Which of 11 crystals of space group P-1 that contain sulfur has a lattice parameter a of 7.832 Å, within 0.070 Å? Calculations with rev-vdW-DF2 in VASP, one candidate at a time, can find out.

The table below lists the mean atomic mass of each candidate, known beforehand.

| candidate | mean atomic mass (u) |
|---|---|
| Sb6Te3Se4S2 | 99.56 |
| NbS3 | 47.27 |
| Hf4TiSnS12 | 70.29 |
| Hg4Se3S | 133.92 |
| PdPtSe2S2 | 87.26 |
| PbSnS2 | 97.51 |
| Ge4Se3S | 69.94 |
| NbS2Br2 | 63.37 |
| Bi6Te3Se4S2 | 134.45 |
| Bi4Sb2Te3Se4S2 | 122.82 |
| Sn3Se2S4 | 71.37 |

Previous results offer a hint for crystals of space group P-1 that contain sulfur: where the mean atomic mass is higher, the lattice parameter a is mostly larger too.

1. Starting with NbS3, the calculation gives 4.971 Å.
2. Below the target, then. Next in line is Hg4Se3S, chosen for its higher mean atomic mass of 133.92 u, and it gives 7.812 Å.

This is the crystal the search was looking for, found after two runs.